Calculations with r2SCAN+D3(BJ) in VASP are used to identify which of 12 films with (11-20) faces has an electron affinity of 3.69 eV, within 0.07 eV. The candidates are treated one at a time. The calculations were performed on structures relaxed beforehand with PBEsol.

The table below gives, for each candidate, the band gap from earlier calculations.

| candidate | crystal structure | film | band gap (eV) |
|---|---|---|---|
| Ga3In2As5(11-20) | R3m | 4.1 Å | 1.811 |
| Al3GaSb4(11-20) | R3m | 8.7 Å | 0.881 |
| Cd4AsPCl2(11-20) | – | 9 Å, As at the surface | 1.177 |
| AlAs(11-20) | wurtzite | 4.0 Å | 2.335 |
| InSb(11-20) | wurtzite | 9.2 Å | 1.272 |
| Al4C3(11-20) | R-3m | 5.0 Å | 0.466 |
| NaBiS2(11-20) | R-3m | 8.0 Å | 2.115 |
| Cd4BiPCl2(11-20) | – | 9 Å, Bi at the surface | 0.995 |
| InCuO2(11-20) | P6_3/mmc | 8.3 Å | 0.489 |
| NaSnN(11-20) | P6_3mc | 6.6 Å | 0.914 |
| CdO(11-20) | wurtzite | 7.3 Å | 1.012 |
| Sr2PH(11-20) | P3m1 | 8.8 Å | 1.610 |

Among films with (11-20) faces, a larger band gap has mostly gone with a smaller electron affinity in earlier results, and the search makes use of this.

1. The first candidate is CdO(11-20), whose electron affinity comes out as 5.10 eV.
2. This is too high, so a crystal with a larger band gap is taken next: Ga3In2As5(11-20), whose band gap is 1.811 eV. It gives 3.60 eV.
3. A straight line through the last two results puts the target at a band gap of about 1.763 eV. Sr2PH(11-20) comes nearest among those left, at 1.610 eV. It gives 1.73 eV.
4. Contrary to expectation from the rule of thumb, the result for Sr2PH(11-20) moved away from the target. The band gap is thus only a partial guide, and the search goes on. As the value falls short of the target, the next candidate is chosen with a smaller band gap. This is Cd4AsPCl2(11-20) (1.177 eV), which yields 4.20 eV.
5. A straight line through the last two results puts the target at a band gap of about 1.266 eV. Of those left, InSb(11-20) comes nearest (1.272 eV), and it gives 3.71 eV.

The search is complete, since this crystal meets the target, 3.69 eV.